# Biaxial strain in the (001) plane required for a specified density in Ti2N (rutile)

Objective: find the biaxial strain in the (001) plane at which the density of Ti2N (rutile) reaches 4.77 g/cm³, within 0.01 g/cm³. Method: MACE-MPA-0 calculations in MACE. The set of permitted settings is 0, +1.2, +2.4 and +3.6 %. Runs outside this set are not possible.

The search starts at 0 %, which gives 4.93 g/cm³. Status: too high. Because stretching a crystal usually lowers its density, the search moves to +1.2 %, which yields 4.85 g/cm³. A straight line through the last two runs reaches the target at about +2.4 %. The nearest available setting is +2.4 %, which gives 4.77 g/cm³. The run at +2.4 % gives 4.77 g/cm³, which meets the target of 4.77 g/cm³. Total: three runs.

Runs described above, in the order in which they were made:

| strain (%) | density (g/cm³) |
|---|---|
| 0 | 4.93 |
| 1.2 | 4.85 |
| 2.4 | 4.77 |